A target formation energy sought within crystals of three elements

This entry records the search for a crystal, among 15 crystals of three elements, with a formation energy of -0.9493 eV/atom, within 0.0800 eV/atom. The formation energy is calculated with PBE in GPAW, one candidate at a time. The following table lists the candidates together with their mean atomic mass, which is already known.

```
candidate          mean atomic mass (u)
AlInO3 (Cc)                        38.0
Zr2InAu2 (P4/mbm)                 138.2
BaCaSi4 (P2/m)                     48.3
Na2ZnSe2 (Ibam)                    53.9
FeMoB (Fmmm)                       54.2
MgPtAs2 (R3m)                      92.3
Ge4Te3S (R3m)                      88.2
Zr4Ni3P8 (P-4m2)                   52.6
MgMn2Se3 (Cmcm)                    61.8
InAuSe2 (P3m1)                    117.4
Cs2BrF (R-3m)                      91.2
Ge6SeS5 (P-3m1)                    56.3
Ag6SnSb (Pmm2)                    111.0
Mg2As2O7 (C2/m)                    28.2
InAgAu2 (P-6m2)                   154.2
```

The search is guided by earlier results for crystals of three elements: in these, a higher mean atomic mass is mostly accompanied by a higher formation energy.

1. Ge4Te3S is taken as the starting candidate, and its formation energy is found to be -0.1124 eV/atom.
2. With the value too high, Zr4Ni3P8 is chosen next for its lower mean atomic mass of 52.6 u. The calculation returns -0.9990 eV/atom.

With this result inside the tolerance, the crystal sought has been found after two runs.